**Biaxial strain in the (0001) plane needed for a chosen volume per atom in MgGeN2 (R3m)**

The question is which biaxial strain in the (0001) plane gives MgGeN2 (R3m) a volume per atom of 12.14 Å³, within 0.03 Å³. It was answered by calculations with PBEsol in Quantum ESPRESSO. Calculations are available only at the following settings: -1.6, -0.8, 0, +0.8 and +1.6 %.

At 0 %, the starting point, the result is 11.98 Å³. The value so far is too low. Since stretching a crystal usually gives it more volume, the next setting to try is +0.8 %, which gives 12.14 Å³. That meets the target within the tolerance, which ends the search after two runs.